Search over biaxial strain in the (0001) plane for a target in-plane stress in BAs (P6_3/mmc)

At which biaxial strain in the (0001) plane does the in-plane stress of BAs (P6_3/mmc) come to −4.9 GPa, within 0.5 GPa? Calculations with r2SCAN+rVV10 in VASP give the answer. Results can be looked up for the settings -1, -0.5, +0.5 and +1 %, but not for any intermediate setting.

The first run, at +1 %, gives 4.4 GPa. At this point the result is too high. It is known that more stretching needs more tensile stress. The search therefore continues with +0.5 %, and the value becomes 2.2 GPa. Drawing a straight line through the last two results, we expect the target at about −1.11 %. The run at −1 %, the nearest setting we can use, gives −4.9 GPa. This is within the tolerance, so the search stops here.